# Selecting from crystals of two elements by minimum direct gap

Calculations with r2SCAN+D3(BJ) in GPAW were made, one candidate at a time, to find which of 10 crystals of two elements reached a minimum direct gap of 1.316 eV, within 0.200 eV. The mean atomic mass of each candidate was already known and is listed in the following table.

```
candidate    structure  mean atomic mass (u)
MgSe         NiAs type                    52
CuI        zinc blende                    95
CdTe            P3_121                   120
SiO2             Fd-3m                    20
InS              P-6m2                    73
Sb2S3             C2/m                    68
Bi2Se3            R-3m                   131
SnSe2             R-3m                    92
CaS          rock salt                    36
LiI          rock salt                    67
```

For crystals of two elements, a higher mean atomic mass had mostly coincided with a smaller minimum direct gap in earlier results, so candidates were selected with this in mind. The search began with SnSe2, which gave 0.820 eV. This was too low, so a crystal with a lower mean atomic mass was tried next: InS, with a mean atomic mass of 73 u. It gave 1.229 eV. The search therefore ended with this crystal, which came within the tolerance of the target.